Calculations with mBEEF in VASP are used to find, among 10 crystals of three elements, one whose band gap is 4.64 eV within 0.10 eV. Candidates are taken one at a time. Before these calculations, the crystal structures were relaxed with HSE06. The table below gives the known mean atomic mass of each candidate.

```
candidate  structure  mean atomic mass (u)
YNbO4         I4_1/a                 40.97
Ca2NiN2       I4/mmm                 33.37
ScNbO4        I4_1/a                 33.64
ScCuS2          R-3m                 43.16
Cu2SiS3       Cmc2_1                 41.89
Mg2PN3        Cmc2_1                 20.27
MgGeAs2        I-42d                 61.69
GaAgO2          R-3m                 52.40
ZnHgS2           R3m                 82.52
LuNbO4        I4_1/a                 55.31
```

Previous work on crystals of three elements shows that a higher mean atomic mass usually goes with a smaller band gap. Within crystals of three elements, this serves as a guide when choosing which candidate to calculate.

Beginning with Ca2NiN2, the result is 1.03 eV. The value is too low. A crystal with a lower mean atomic mass is taken next, Mg2PN3 (20.27 u), and gives 4.57 eV. This is the crystal sought, as its value is close enough to 4.64 eV.